**Tuning the density of V2CoSe4 (C2/m) by strain along [100] under uniaxial stress**

Calculations with PET-OMAD-S, run in UPET, were set up to find the strain along [100] under uniaxial stress at which the density of V2CoSe4 (C2/m) reached 7.042 g/cm³, give or take 0.005 g/cm³. Only a fixed set of settings was available for the simulations: -1, 0, +1 and +2 %.

The first run, at 0 %, gave 7.075 g/cm³. The value so far was too high. Since stretching a crystal usually lowers its density, the next run used +1 %, which gave 7.040 g/cm³. This result fell within the tolerance, so no further runs were needed. In all, the search took two runs. Interpolating between the runs, exactly 7.042 g/cm³ would have been reached at about +0.94 %.